At which biaxial strain in the (100) plane does the minimum direct gap of W4TeSe6S (Cm) reach 1.25 eV, within 0.01 eV? Calculations with optB88-vdW in CP2K answer this. All crystal structures had first been relaxed with r2SCAN+D3(BJ), and the calculations start from these. Only the settings -2.25, -1.5, -0.75 and 0 % are available for the runs, so the answer has to be one of these.

The search begins with a run at -0.75 %, which gives 1.27 eV. The value lies above the target, but from one run we cannot tell which way to move. A run at -2.25 % gives 1.21 eV. The linear estimate from the last two runs is about -1.25 %. The closest setting we can use is -1.5 %, and there the result is 1.25 eV. This meets the target of 1.25 eV within the tolerance, and the search ends.